This search looks for the biaxial strain in the (001) plane at which the mean nearest-neighbour distance of MgZn2CdO4 (Cm) hits 2.0087 Å to within 0.0010 Å, using MACE-MPA-0 as implemented in MACE. Only -2, -1, 0, +1 and +2 % are available as settings for a run.

A first calculation at 0 % yields 2.0205 Å. The value so far is too high. Since stretching a crystal usually moves its atoms apart, the next setting to try is −2 %, which gives 2.0087 Å. This is close enough to the target of 2.0087 Å, and the search stops after two runs.